The aim is to find the strain along [11-20] under uniaxial stress at which Zr6Al2Co (P-62m) attains a volume per atom of 19.607 Å³ (tolerance 0.020 Å³). Calculations with PBEsol in Quantum ESPRESSO are used to answer this. The admissible settings are limited to 0, +1.5, +3 and +4.5 %.

At 0 %, the initial calculation yields 19.485 Å³.

At this stage the result is too low. It is known that stretching a crystal usually gives it more volume. The search therefore moves to +1.5 %, where the value is 19.614 Å³.

The target is thereby reached within the tolerance, which ends the search after a total of two runs.